**Screening of crystals that contain selenium for a target density**

The search concerns which of 10 crystals that contain selenium has a density of 6.63 g/cm³ to within 0.20 g/cm³. Candidates are evaluated one by one using r2SCAN+D3(BJ) in the unnamed code. The table below lists the previously known mean atomic mass of each candidate.

| candidate | structure | mean atomic mass (u) |
|---|---|---|
| TiSn2Se2S4 | C2/m | 63.5 |
| Mg2SeS | P-4m2 | 39.9 |
| PtSn2Se2S4 | C2/m | 79.9 |
| K2SeS2 | Cmc2_1 | 44.3 |
| Mo4Se7S | Pm | 80.7 |
| GeAsSe | Pnna | 75.5 |
| Hf2TeSe3 | Cm | 120.2 |
| HfSn2Se2S4 | P3m1 | 78.0 |
| SiSe2 | CdI2 type | 62.0 |
| MgZnCd2Se4 | I-4 | 78.8 |

Candidates are selected on the basis that, for crystals that contain selenium, earlier results mostly link a higher mean atomic mass with a higher density.

The search begins with Hf2TeSe3, for which a density of 7.44 g/cm³ is calculated.

The result lies above the target, and the next candidate is therefore Mo4Se7S, whose mean atomic mass is lower at 80.7 u. A value of 6.65 g/cm³ is obtained.

The target of 6.63 g/cm³ is thus met by this crystal, and no further candidates were examined.